# Selecting from crystals of space group P4mm that contain tellurium by density

Among 11 crystals of space group P4mm that contain tellurium, the aim is a density of 7.7 g/cm³ within 0.1 g/cm³. Candidates are calculated one after another with PET-OMAD-S in UPET.

The mean atomic mass, already known, is listed for each candidate below.

<table>
<tr><th>candidate</th><th>mean atomic mass (u)</th></tr>
<tr><td>K2Cu2TeSe</td><td>68.6</td></tr>
<tr><td>MoTeO6</td><td>39.9</td></tr>
<tr><td>Mg4Te2SeS</td><td>57.9</td></tr>
<tr><td>SrHfSb2Te2</td><td>127.5</td></tr>
<tr><td>Na2Cu2TeSe</td><td>63.3</td></tr>
<tr><td>Rb2Cu2TeSe</td><td>84.1</td></tr>
<tr><td>Cu2Ag2TeSe</td><td>91.6</td></tr>
<tr><td>Cu3Te2</td><td>89.2</td></tr>
<tr><td>GaTlTeSe</td><td>120.2</td></tr>
<tr><td>CrTeO6</td><td>34.4</td></tr>
<tr><td>Li2Cu2TeSe</td><td>57.9</td></tr>
</table>

In earlier results for crystals of space group P4mm that contain tellurium, those with a higher mean atomic mass were mostly the ones with a higher density. This is used to pick the next candidate.

Starting with K2Cu2TeSe, the calculation gives 4.7 g/cm³. The next candidate, SrHfSb2Te2, has a higher mean atomic mass (127.5 u), as the last result was too low. It gives 7.7 g/cm³. With this crystal found, the search is complete after two runs.